Question: which of 13 crystals that contain indium has a quasiparticle mass enhancement of 1.181, within 0.010? We calculate the quasiparticle mass enhancement one candidate at a time, using PBEsol+DMFT in w2dynamics 1.1.5 on the bands of Quantum ESPRESSO 7.5. The crystal structures were relaxed beforehand with r2SCAN. The DMFT results are for the paramagnetic state at 600 K. The maximum lasting d-shell moment of every candidate is already known from earlier calculations. Here they are.

| candidate | structure | max. lasting moment of a d shell (μB) |
|---|---|---|
| In3Ru2Pb | Pmmm | 0.10 |
| Zr6In2Ni | P-62m | 0.04 |
| InAuPd2 | P4/mmm | 0.01 |
| HfInIrRu | F-43m | 0.03 |
| TaInRu2 | Heusler | 0.06 |
| InAuPd | half-Heusler | 0.01 |
| InPd5 | R32 | 0.04 |
| In3NiAg | P3m1 | 0.01 |
| Ti6InSn | Pm-3 | 0.32 |
| In7Au4Pd | P-43m | 0.01 |
| In3Rh2 | P-3m1 | 0.05 |
| In2Ni6C | Fm-3m | 0.04 |
| In3NiPd | P3m1 | 0.03 |

Earlier results for crystals that contain indium show a trend. Those with a larger maximum lasting d-shell moment mostly have a larger quasiparticle mass enhancement. We use this to guide the choice.

The search begins with In7Au4Pd, which gives 1.005. Below target. The next choice is In3Ru2Pb, with a larger maximum lasting d-shell moment of 0.10 μB. Its result is 1.134. The value falls short. Ti6InSn has a larger maximum lasting d-shell moment, namely 0.32 μB. We calculate it and get 1.347. The search has stopped without a match. Going by the results so far and the search rule, the wanted crystal should have a maximum lasting d-shell moment between 0.10 μB and 0.32 μB. None of the untried candidates falls in that range. The closest result was In3Ru2Pb's, at 1.134.